The lattice parameter c of Nb2Pb4O9 (P-3m1) should come to 7.982 Å, give or take 0.010 Å. We vary the pressure and compute the lattice parameter c with SevenNet-0 in SevenNet. The search is limited to 0, 2, 4 and 8 GPa. Runs at other settings are not possible.

We start at 0 GPa. The result is 8.277 Å.

The current value is too high, and pressure usually shortens the lattice parameters. We therefore try 2 GPa and get 8.191 Å.

A straight line through the last two points gives about 6.9 GPa. The nearest available setting is 8 GPa. It yields 7.987 Å.

This is within the tolerance, so the search ends.